# Finding the strain along [100] under uniaxial stress that gives VWN2 (Imm2) the wanted Fermi velocity

Let's find, for VWN2 (Imm2), the strain along [100] under uniaxial stress at which the Fermi velocity is 4.09 ×10⁵ m/s, allowing 0.02 ×10⁵ m/s either way. The calculations are done with r2SCAN+rVV10 in VASP. These calculations start from structures relaxed earlier with another method, namely r2SCAN. Before guessing, remember that the setting can only be -3, -2, -1 and 0 %, because those are the runs we are able to do.

The first run, at 0 %, gives 3.98 ×10⁵ m/s. Because the first run used an extreme setting and undershot, every remaining candidate lies on the same side. Next up is −2 %, and it comes out at 4.18 ×10⁵ m/s. A linear estimate from the last two runs points to about −1.1 %. Taking the nearest available setting, −1 %, we get 4.08 ×10⁵ m/s. Here the result is inside the tolerance, and the search is done after three runs.